# Finding the right pressure for a chosen mean nearest-neighbour distance in GaInAs2 (P-4m2)

At which pressure does the mean nearest-neighbour distance of GaInAs2 (P-4m2) reach 2.475 Å, within 0.003 Å? Calculations with PBEsol in VASP can answer this. Runs were possible at a fixed set of settings only. These were 0, 1.5, 3, 4.5 and 6 GPa.

A first calculation at 0 GPa gives 2.513 Å. It is known that pressure usually brings the atoms closer together. With the value too high, the search turns to 1.5 GPa. The result there is 2.494 Å. A linear estimate puts the target at roughly 3.0 GPa. We try 3 GPa, the nearest setting, and get 2.475 Å. That meets the target of 2.475 Å, so the search is over.